At which biaxial strain in the (100) plane does the density of FeNi2Pt (Pmma) come to 11.92 g/cm³, within 0.05 g/cm³? We answer this with PET-OMat-S calculations in UPET. Calculations are only available at the following settings: -1.5, 0, +1.5 and +3 %.

We start at 0 %, which gives 12.31 g/cm³.

The value so far is too high. Since stretching a crystal usually lowers its density, the next setting to try is +1.5 %, which gave 12.06 g/cm³.

The linear estimate from the last two runs is about +2.3 %. The nearest setting we can use is +3 %, and it gives 11.81 g/cm³.

Neither +1.5 % nor +3 % gets within the tolerance of the target, although 11.92 g/cm³ sits between their results and the two settings are neighbours. The closer result belongs to +3 %, at 11.81 g/cm³. Drawing a straight line between the two results, the target would be reached at about +2.3 %.

To keep things easy to follow, all runs are collected below in the order they were done.

```
strain (%)  density (g/cm³)
0                     12.31
1.5                   12.06
3                     11.81
```